## Selection of a crystal by density of states near the Fermi level from crystals that contain arsenic

Calculations with TM in VASP 6.6.1 were made for one candidate after another, to find among 8 crystals that contain arsenic one with a density of states near the Fermi level of 0.07 states/eV per atom within 0.01 states/eV per atom.

The table below gave the known mean atomic mass of each candidate.

| candidate | structure | mean atomic mass (u) |
|---|---|---|
| Sc2AsS | R-3m | 49.2 |
| Sc2AsSe | R-3m | 61.0 |
| PtAs | NiAs type | 135.0 |
| Sc2AsO | R-3m | 45.2 |
| Sc2AsTe | R-3m | 73.1 |
| Al2SbAs | P4/mmm | 62.7 |
| Cu3AsSe4 | P-43m | 72.7 |
| Al3AsN2 | I-4m2 | 30.6 |

Earlier results for crystals that contain arsenic had shown that those with a higher mean atomic mass mostly had a higher density of states near the Fermi level. This guided the choice of candidates. The first candidate, Sc2AsSe, gave a density of states near the Fermi level of 0.40 states/eV per atom. A result that high called for a lower mean atomic mass. The next candidate, Al3AsN2, with a mean atomic mass of 30.6 u, gave 0.07 states/eV per atom. This crystal met the tolerance, and the search stopped after two runs.